The question was at which strain along [1-100] under uniaxial stress the band gap of ScGe2SbSe5 (P3m1) reaches 0.63 eV, within 0.02 eV. We answered it with HSE06 calculations in VASP 6.6.1. Before these calculations, all structures had already been relaxed with rev-vdW-DF2. Calculations could be set up at -3, -1.5, 0, +1.5 and +3 % and at no other settings.

Starting at 0 %, we obtained 0.95 eV. Because the value was too high and one run gave no direction, we made a second run at +1.5 %. It came out at 0.96 eV.

This moved away from the target. We went to the other side, to -1.5 %, and got 0.82 eV. This moved toward the target without reaching it, so we continued to -3 %. The result was 0.64 eV. With that, the target was met and the search was closed.